### Steering ZnSiN2 (Pna2_1) towards a target volume per atom through the biaxial strain in the (010) plane

The question is simple: for which biaxial strain in the (010) plane does the volume per atom of ZnSiN2 (Pna2_1) come to 10.39 Å³, within a margin of 0.02 Å³? Calculations with PBEsol in VASP 6.6.1 supply the answer. The calculations can only be run at a fixed set of settings, however: 0, +0.8, +1.6 and +2.4 %.

At 0 %, the starting point, the result is 10.28 Å³. So far the value is too low. Since stretching a crystal usually gives it more volume, the next setting to try is +1.6 %, which gives 10.50 Å³. A straight line through the last two runs reaches the target at about +0.80 %. The nearest available setting is +0.8 %, which gives 10.39 Å³. That is within the tolerance, so the search stops here.